It is to be determined at which biaxial strain in the (001) plane the minimum direct gap of NbNO (I4_1md) reaches 2.762 eV, within 0.009 eV. This is answered by calculations with HSE06@PBE in GPAW. The crystal structures used here had been relaxed beforehand with PBEsol. Calculations can be performed only at -1.5, 0, +1.5 and +3 %.

A first calculation at 0 % yields 2.818 eV.

Because a single run gives no indication of how the setting should be changed to lower the value, a second run is performed at +1.5 %. The result is 2.766 eV. This result is accepted as within the tolerance, and the search is concluded.